The task is to find, among 9 films that contain nickel, one whose work function equals 4.37 eV within 0.03 eV. Each candidate is calculated in turn with SIESTA at the vdW-DF-cx level.

Values of the mean nearest-neighbour distance are available for all candidates from earlier calculations. They are set out in the following table.

| candidate | crystal structure | film | mean nearest-neighbour distance (Å) |
|---|---|---|---|
| HfCoNiSi2(100) | I-4m2 | 3.7 Å | 2.27 |
| Al4Ni3(001) | C2/m | 4.5 Å | 2.41 |
| Co3Ni(110) | P4/mmm | 3.4 Å | 2.35 |
| NiGe(010) | Pnma | 3.5 Å | 2.40 |
| NiSi2(111) | fluorite | 12.4 Å | 2.34 |
| NiPt(110) | P4/mmm | 17.1 Å | 2.59 |
| FeNiPt2(110) | – | 8 Å, Ni at the surface | 2.54 |
| MnNi(110) | CsCl type | 8.3 Å | 2.44 |
| NiPtSi2(010) | – | 11 Å, Si at the surface | 2.35 |

Among films that contain nickel, those with a larger mean nearest-neighbour distance have mostly been found to have a larger work function as well. The choice is guided accordingly.

For Al4Ni3(001), the first candidate, a work function of 4.16 eV is calculated. As the value lies below the target, MnNi(110) is selected, having a larger mean nearest-neighbour distance of 2.44 Å. It gives 4.39 eV. The target, 4.37 eV, is met by this crystal, which is therefore the one sought.